**Finding a crystal with a set density among crystals of space group I-4**

The search covers 11 crystals of space group I-4. Target: a density of 7.07 g/cm³, within 0.10 g/cm³. Each candidate is calculated in turn, with WC in SIESTA. Below, each candidate appears with its known mean atomic mass.

| candidate | mean atomic mass (u) |
|---|---|
| MgHgPb2As4 | 117.37 |
| ZnAg2SnS4 | 66.01 |
| GeSnSe4 | 84.54 |
| K2BaGeO4 | 44.02 |
| NaGa2AgTe4 | 97.59 |
| Al2CuAuSe4 | 78.80 |
| AlGaAg2S4 | 55.09 |
| Hf2SiGeO8 | 48.81 |
| Zn2SiSnBi4 | 139.18 |
| SiGeO4 | 27.45 |
| Zr2TiSiO8 | 32.20 |

Earlier results cover crystals of space group I-4. In these, the density is mostly higher where the mean atomic mass is higher. The search uses this as a guide.

GeSnSe4 is calculated first. It gives 4.79 g/cm³. The result falls short of the target. So the search moves to a higher mean atomic mass, picking MgHgPb2As4 (117.37 u). The result is 6.48 g/cm³. Linear estimate for the mean atomic mass: about 128.83 u. Nearest remaining candidate: Zn2SiSnBi4, at 139.18 u. Result: 7.05 g/cm³. This is the crystal sought. The search ends.